### Which biaxial strain in the (0001) plane yields the wanted density in AlInO3 (R32)

Which biaxial strain in the (0001) plane gives AlInO3 (R32) a density of 5.779 g/cm³? A deviation of up to 0.005 g/cm³ is accepted. The density is calculated with MACE-MPA-0 in MACE. The choice of setting is limited to -0.5, 0, +0.5 and +1 %.

The first setting tried is 0 %. It yields 5.812 g/cm³. So far the result is too high. We know that stretching a crystal usually lowers its density. That points to +1 %, which gives 5.741 g/cm³. Assuming a straight line through the last two runs, the target falls at about +0.46 %. The nearest setting, +0.5 %, gives 5.776 g/cm³. This meets the target, 5.779 g/cm³, within the tolerance. The search took three runs.